A crystal with a minimum direct gap of 6.9 eV, within 0.2 eV, was sought among 12 crystals of three elements. The minimum direct gap was calculated for one candidate after another with PBE0 in VASP 6.6.1. Structural relaxation had been carried out beforehand with PBE+D3(BJ).

Below, each candidate is given with its mean atomic mass, which was known in advance.

| candidate | mean atomic mass (u) |
|---|---|
| NaGaBr4 (Cmcm) | 68.72 |
| LiHO (P4/nmm) | 7.98 |
| ScAuBr4 (C2/m) | 93.59 |
| HfSeS (P3m1) | 96.51 |
| NaBBr4 (Cmcm) | 58.90 |
| HfPtS4 (P2/m) | 83.64 |
| LiGaBr4 (Cmmm) | 66.05 |
| PtSnS4 (P2/m) | 73.67 |
| LiHO (Cmcm) | 7.98 |
| Ga3InSe4 (P3m1) | 79.98 |
| ZrPtS4 (P2/m) | 69.09 |
| LiHO (R3m) | 7.98 |

The candidates were chosen with the help of earlier results for crystals of three elements, in which a higher mean atomic mass mostly goes together with a smaller minimum direct gap.

1. The first calculation was done for ScAuBr4 and gave a minimum direct gap of 2.6 eV.
2. Too low, so the search moved to a lower mean atomic mass, choosing LiHO (P4/nmm) at 7.98 u. It gave 6.9 eV.

This crystal is therefore the one that was looked for, and the search was ended there.